This search looks for the biaxial strain in the (0001) plane that brings the strain normal to the plane of KNbO3 (R3m) to −0.946 %, within 0.100 %, using PBEsol in CP2K 2026.2. The settings open to us are limited to -2, -1, +1 and +2 %.

A first calculation at +1 % yields −0.545 %. A crystal that is stretched in a plane usually gets thinner across it. With the current value too high, that points to +2 %, which gives −1.006 %. The search ends with this run, as the result lies within the tolerance. Between the runs, exactly −0.946 % corresponds to about +1.87 %.